The task is to find, among 9 crystals of space group P-4m2, a crystal whose transverse speed of sound is 3.201 km/s within 0.050 km/s. Each candidate is calculated in turn with MACE-MPA-0, using MACE.

Earlier calculations give the mean nearest-neighbour distance of each candidate:

| candidate | mean nearest-neighbour distance (Å) |
|---|---|
| FeCo2Ni4Pd | 2.51 |
| Mn2Co3Ni3 | 2.51 |
| HfFeNi | 2.58 |
| Cd2SeS | 2.62 |
| Si3Pb | 2.47 |
| Co3Ni3CuPt | 2.52 |
| Al2PN | 2.05 |
| Co4Ni3Mo | 2.50 |
| Fe3Co2Cu7 | 2.51 |

Guide for the search: in earlier results for crystals of space group P-4m2, a larger mean nearest-neighbour distance mostly came with a lower transverse speed of sound.

1. The first candidate is Co4Ni3Mo, with a transverse speed of sound of 3.501 km/s.
2. This is too high, so the next candidate has a larger mean nearest-neighbour distance: HfFeNi, at 2.58 Å. It gives 2.464 km/s.
3. A straight line through the last two results puts the target at a mean nearest-neighbour distance of about 2.52 Å. Of the remaining candidates, Co3Ni3CuPt comes nearest, at 2.52 Å, and gives 3.091 km/s.
4. Below the target: the next choice is FeCo2Ni4Pd, with a smaller mean nearest-neighbour distance of 2.51 Å, giving 3.234 km/s.

The match is within the tolerance, so the search over crystals is complete.